Finding the thickness of a film with (001) faces that gives YInN2 (I4_1/amd) a set electron affinity

VASP 6.6.1 calculations with LAK guide the search. The target is an electron affinity of 3.702 eV for YInN2 (I4_1/amd), within 0.020 eV. We vary the thickness of a film with (001) faces. The geometries are those relaxed with PBEsol, not with the method used for the values. We can run the calculation only at 4.6, 7, 9.3 and 11.6 Å.

Run one uses 11.6 Å and yields 3.387 eV.
With the first run placed at the extreme end of the range and its result too low, the search could only move in one direction. 7 Å was therefore tried next, giving 3.652 eV.
The value moves toward the target but stops short. We push on to 4.6 Å. This gives 3.693 eV.
The result is within the tolerance, so no further run is needed.